Among 8 crystals of the CsCl type, we looked for a minimum direct gap of 2.1 eV to within 0.1 eV, calculating one candidate at a time with TPSS in VASP.

From earlier calculations we had the following values of volume per atom for the candidates.

```
candidate  volume per atom (Å³)
CsBr                      42.08
RbI                       45.35
CsI                       50.76
InBr                      30.50
InI                       36.34
NaI                       33.20
TlBr                      31.86
RbBr                      36.97
```

We used a trend from earlier results for crystals of the CsCl type: those with a larger volume per atom mostly have a larger minimum direct gap.

A first calculation for InI gave 1.1 eV. The value was below the target. We moved to a larger volume per atom and took CsBr (42.08 Å³), which gave 4.6 eV. Joining the last two results by a straight line gave a volume per atom of about 37.98 Å³. We took RbBr, the nearest remaining candidate at 36.97 Å³, and got 4.4 eV. The search ended without a match. Based on the results so far and the rule that guided the search, the wanted crystal should have had a volume per atom between 36.34 Å³ and 36.97 Å³, but none of the untried candidates fell in that range. The closest result was that of InI, at 1.1 eV.